For Ru (hcp), the pressure giving a density of 12.691 g/cm³ within 0.020 g/cm³ is sought by calculation (r2SCAN, VASP 6.6.1). Only the following settings are open for runs: 0, 3, 6 and 9 GPa.

Initial setting 0 GPa. Result: 12.439 g/cm³. Current value: too low. Since pressure raises the density, the next setting is 3 GPa. Result: 12.547 g/cm³. The last two runs, joined by a straight line, put the target near 7.0 GPa. At 6 GPa, the nearest setting, the result is 12.652 g/cm³. Same direction, further: run at 9 GPa, giving 12.753 g/cm³. 6 GPa and 9 GPa are adjacent settings. The target 12.691 g/cm³ lies between their results, but neither is within tolerance. Closest: 6 GPa, with 12.652 g/cm³. Linear interpolation between the two reaches the target at about 7.2 GPa.